The task is to find the biaxial strain in the (0001) plane at which the mean nearest-neighbour distance of Ti3VC2N2 (R3m) reaches 2.079 Å, within 0.002 Å. Each run is an r2SCAN calculation in VASP. Only the settings -4.5, -3, -1.5 and 0 % are supported for runs.

The search starts at 0 %, where the result is 2.103 Å.

-1.5 % is chosen next because the value is too high and stretching a crystal usually moves its atoms apart. The calculation returns 2.091 Å.

Drawing a straight line through the last two results puts the target near -3.0 %. The next run uses -3 % and gives 2.078 Å.

The result matches the target 2.079 Å within the tolerance, so no further runs are needed.